### A crystal with a set density among crystals of space group C2/m

The task is to find a crystal with a density of 6.52 g/cm³, within 0.30 g/cm³, among 12 crystals of space group C2/m. Calculations run one by one with PBEsol in VASP 6.6.1. Each candidate's mean atomic mass is known in advance:

```
candidate  mean atomic mass (u)
Si3SnO8                   27.58
Al3Cu3Ir2                 82.00
Mg2As2O7                  28.22
Ba2LaSbO6                 63.13
FeH4Cl2O2                 18.09
Ta4Co7Ni                  99.59
Sr2CuAuO4                 62.47
WMoB8                     36.63
La2FeS2O2                 61.40
V5SnN6                    38.12
ZnCd2O3                   56.37
MgAl4SnO8                 27.07
```

The search relies on earlier results for crystals of space group C2/m. In these, the density is mostly higher where the mean atomic mass is higher. First: La2FeS2O2. Result: 5.73 g/cm³. That is too low. Next comes a crystal with a higher mean atomic mass: Ba2LaSbO6, at 63.13 u. It gives 6.55 g/cm³. The target was 6.52 g/cm³. This crystal meets it. No further candidates are needed.